Goal: a band gap of 1.32 eV (tolerance 0.10 eV) among 9 crystals that contain sulfur. Method: mBJ in VASP, one candidate per run. The crystal structures were relaxed beforehand with r2SCAN.

Below, each candidate is shown with its mean atomic mass, known in advance.

| candidate | structure | mean atomic mass (u) |
|---|---|---|
| Y4MgZnS8 | F-43m | 50 |
| Zn2Cd3Se2S3 | Cm | 72 |
| AgHgPS3 | Cc | 73 |
| Hg4Te2SeS | Pmm2 | 146 |
| Zn3CdHg2Se3S3 | Cm | 87 |
| Na2Bi2SO3 | Imm2 | 68 |
| Pb7Te3Se3S | Cm | 150 |
| Cd2Hg2TeSeS2 | Amm2 | 112 |
| AgSbS2 | I4_1/amd | 73 |

For crystals that contain sulfur, earlier results show that a higher mean atomic mass mostly goes with a smaller band gap, and I choose the next candidate on that basis.

Starting candidate: Hg4Te2SeS, result 0.00 eV.

Since the value falls short of the target, I took Zn3CdHg2Se3S3, whose mean atomic mass is lower at 87 u. The result was 1.31 eV.

This crystal is the one I was looking for.